At which strain along [100] under uniaxial stress does Zr2HfTiN4 (Pmm2) have a transverse strain of 0.41 %, within 0.04 %? This is determined with PBE calculations in VASP 6.6.1. Permitted settings for the runs are -1.5, -0.75, +0.75 and +1.5 %. Intermediate values are not available.

The first run, at +0.75 %, gives -0.20 %.

The current value is too low, and a crystal that is stretched in one direction usually shrinks across it. The search therefore moves to -1.5 %. The result there is 0.41 %. The target is met within the tolerance, which ends the search.